**The share of In replaced by Sc required for a chosen lattice parameter b in In2O3 (Pbcn)**

We wish to determine the share of In replaced by Sc for which In2O3 (Pbcn) has a lattice parameter b of 5.39 Å, allowing a tolerance of 0.01 Å. Each trial is a calculation with r2SCAN, carried out in VASP 6.6.1. The search is restricted to the settings at which runs can be performed, namely 0, 25, 50, 75 and 100 %.

At 100 %, the initial run gives 5.35 Å. The first run was placed at one end of the range of settings, and its result came out too low. Only settings on one side are left to try, so the search moves to 50 %, which gives 5.43 Å.

Drawing a straight line through the two most recent points, we expect the target at roughly 75 %. The closest setting we can use is 75 %. It gives 5.39 Å. This lies within the tolerance of the target, and the search ends here after three runs.